The search covers 8 crystals that contain molybdenum and seeks a minimum direct gap of 2.445 eV, within 0.060 eV, using TPSS in VASP for one candidate after another. The calculations use crystal structures relaxed beforehand with another method, PBE.

The table below gives the known mean atomic mass for all candidates.

```
candidate,mean atomic mass (u)
MoTe2O9 (Cmmm),41.26
MgMoPb2O6 (I4/m),63.06
Sr2MgMoO6 (I4/m),39.15
Sr2ZnMoO6 (Fm-3m),43.26
W3MoO12 (P4),52.47
MgCd2MoO6 (I4/m),44.11
W2MoO9 (Cmmm),50.64
Ca2MgMoO6 (I4/m),29.64
```

For crystals that contain molybdenum, earlier results link a higher mean atomic mass to a smaller minimum direct gap in most cases. The choice of the next candidate follows this trend.

The first candidate is MgMoPb2O6. Its minimum direct gap is 2.027 eV. Since the value lies below the target, the search picks W3MoO12, whose mean atomic mass of 52.47 u is lower. It gives 0.416 eV. The result for W3MoO12 moves away from the target, against the rule of thumb, so the mean atomic mass does not settle the matter alone. Since the value lies below the target, the search picks Ca2MgMoO6, whose mean atomic mass of 29.64 u is lower. It gives 2.409 eV. This crystal is the one the search looks for, so the search stops here.